The volume per atom of In7Cu2Ag2Au (P2) was calculated with GPAW at the PBEsol level for several values of the biaxial strain in the (001) plane, until a value of 19.674 Å³ was reached within 0.020 Å³. Runs can be performed only at the settings -3, -2, -1 and 0 %, and no intermediate values are accessible.

A first run at −3 % gave 19.385 Å³.

The value obtained so far was too low. Since stretching a crystal usually gives it more volume, the search moved to −2 %, which gave 19.586 Å³.

As the target had not yet been reached, the setting was moved further to 0 %, where 19.877 Å³ was obtained.

A straight line through the last two runs reaches the target at about −1.4 %. The nearest available setting, −1 %, gave 19.677 Å³.

The target of 19.674 Å³ is thus met within the tolerance, and the search was concluded after four runs.

The table below gives all of the preceding runs, arranged in the order of their execution.

| strain (%) | volume per atom (Å³) |
|---|---|
| −3 | 19.385 |
| −2 | 19.586 |
| 0 | 19.877 |
| −1 | 19.677 |